Finding the biaxial strain in the (001) plane that sets the volume per atom of KMnP (P4/nmm)

This search finds the biaxial strain in the (001) plane for which the volume per atom of KMnP (P4/nmm) equals 26.717 Å³ within 0.100 Å³. Calculations: PET-OMat-S, UPET 0.3.1. Calculations exist for -3, -1.5, 0, +1.5 and +3 % and for no other settings.

At 0 %, the first run gives 25.760 Å³. The current value is too low, and stretching a crystal usually gives it more volume. We therefore try +3 % and get 26.774 Å³. That is close enough to 26.717 Å³. The search stops after two runs. An interpolation between runs puts exactly 26.717 Å³ at about +2.83 %.